We next determine the strain along [100] under uniaxial stress that gives TiAl6W (C2/m) a volume per atom of 14.81 Å³, within 0.01 Å³, through a series of MACE-MPA-0 calculations in MACE 0.3.16. Runs are available at -1, -0.5, 0, +0.5 and +1 % and at no other settings.

At 0 %, the starting point, the result is 14.89 Å³.

The value so far is too high. Since stretching a crystal usually gives it more volume, the next run moved to -0.5 %, which gave 14.85 Å³.

Following a straight line through the two most recent runs, we expect the target around -1.00 %. At -1 %, the nearest available setting, we obtain 14.81 Å³.

This is close enough to 14.81 Å³ to satisfy the tolerance, and the search stops at this point.